At which biaxial strain in the (001) plane does the volume per atom of Co2SiGe (P2_1) reach 11.37 Å³, within 0.01 Å³? We answer this with calculations using PBEsol in GPAW. Only the following settings can be used in a run: -1, -0.5, 0, +0.5 and +1 %.

The first setting tried is 0 %, which gives 11.31 Å³. The next run uses +0.5 % and gives 11.37 Å³. This choice follows from two facts: the value so far is too low, and stretching a crystal usually gives it more volume. This result is within the tolerance, and the search ends after two runs.